There are 11 crystals of space group P2 to choose from. We look for one with a lattice parameter a of 6.3057 Å, within 0.0800 Å. The lattice parameter a is calculated with PET-MAD-S 1.6+D3(BJ) in UPET, one candidate at a time. The table below lists the candidates with their known mean atomic mass.

```
candidate   mean atomic mass (u)
HfTiBr6Cl2                 77.67
Li6NbAsO8                  21.09
GaCuW2O8                   52.41
ZrHfI8                    128.49
ZrHfCl8                    55.33
Sc5AlIn2N8                 37.09
ZrHfBr8                    90.89
TiBr2Cl2                   55.71
ZrTiCl8                    42.27
ZrHfF8                     42.17
HfTiI8                    124.16
```

Among crystals of space group P2, a higher mean atomic mass mostly goes with a larger lattice parameter a. This is known from earlier results. It guides the choice of candidates.

The first candidate is ZrHfBr8. Its lattice parameter a comes out as 6.5687 Å.

Too high. We move to a lower mean atomic mass and choose TiBr2Cl2 (55.71 u). The result is 6.1124 Å.

A straight line through the last two results puts the target at a mean atomic mass of about 70.61 u. Of the remaining candidates, HfTiBr6Cl2 comes nearest, with 77.67 u. It gives 6.2790 Å.

This is the crystal we were looking for. The search stops here.